Searching crystals of space group P3m1 for a given minimum optical phonon frequency

Calculations with PBE+D3(BJ) in VASP are run on 11 crystals of space group P3m1 in turn. The aim is a minimum optical phonon frequency of 30.3 cm⁻¹. The tolerance is 1.0 cm⁻¹.

The mean atomic mass of every candidate is already known and is listed below.

| candidate | mean atomic mass (u) |
|---|---|
| Sn3SeS5 | 66 |
| ZnSnS3 | 56 |
| As2Te2ICl | 95 |
| CuSbPCl | 63 |
| ScGaS3 | 42 |
| Zn3Te2Se | 88 |
| Sb2Te2ICl | 110 |
| AgSbBr4 | 92 |
| TiAlO3 | 25 |
| HfSn3Se6S2 | 89 |
| Bi2Te2ICl | 139 |

For crystals of space group P3m1, earlier results show a trend. Where the mean atomic mass is higher, the minimum optical phonon frequency is mostly lower. The choice of candidates follows this trend.

The search starts with Sn3SeS5. The result is 23.4 cm⁻¹.

This result is too low. The next candidate therefore has a lower mean atomic mass. It is ZnSnS3, with a mean atomic mass of 56 u. Its result is 28.7 cm⁻¹.

Since the value is too low, the next crystal needs a lower mean atomic mass. ScGaS3 has a mean atomic mass of 42 u. Its calculated value is 56.1 cm⁻¹.

The search is complete, and it did not find the wanted crystal. Its mean atomic mass should fall between 42 u and 56 u, given the results and the rule used to choose candidates. No remaining candidate falls there. The closest result, 28.7 cm⁻¹, belongs to ZnSnS3. This took three runs in all.